Which of the 9 crystals that contain nickel has a maximum atomic spin moment of 0.72 μB, within 0.10 μB? We calculate the maximum atomic spin moment of one candidate after another with AM05 in Quantum ESPRESSO. Before these calculations, the structures were relaxed with PBEsol, which is not the method used for the values themselves.

We begin from the densities of states near the Fermi level obtained in earlier calculations, shown for each candidate in the table that follows.

| candidate | DOS within 0.2 eV of the Fermi level (states/eV per atom) |
|---|---|
| Fe2CoNiB4 (Pm) | 0.55 |
| Mn4Al5Ni (P4/mmm) | 0.52 |
| NiPt (P4/mmm) | 1.49 |
| Co3Ni3Pd (R3) | 1.04 |
| FeCo2Ni (P2/m) | 0.86 |
| Fe2Ni3Pt3 (P-4m2) | 0.83 |
| Mn3Ni2PtSb3 (P3m1) | 0.25 |
| CrNiO3 (R3c) | 0.65 |
| Ni3Ag2 (R-3m) | 1.87 |

Among crystals that contain nickel, a higher density of states near the Fermi level has mostly gone together with a smaller maximum atomic spin moment in earlier results. This trend, which we apply only within crystals that contain nickel, guides our choice.

1. The search starts with Ni3Ag2, for which the result is 0.00 μB.
2. That is too low, so the next candidate should have a lower density of states near the Fermi level: NiPt, with 1.49 states/eV per atom, which gives 0.76 μB.

The search is finished after two runs, since NiPt gives 0.76 μB and so meets the target of 0.72 μB.